The pressure at which Si5C3 (R3m) reaches a given mean nearest-neighbour distance

To find the pressure at which Si5C3 (R3m) has a mean nearest-neighbour distance of 1.8726 Å (within 0.0005 Å), calculations were run with PBE+D3(BJ) using CP2K 2026.2. The settings covered by the runs are 0, 1, 2 and 3 GPa. No other settings can be checked with this data.

The first run, at 0 GPa, gives 1.8759 Å.

The value so far is too high. Since pressure usually brings the atoms closer together, the next run uses 1 GPa, which gives 1.8729 Å.

This meets the target of 1.8726 Å within the tolerance. The search took two runs in total.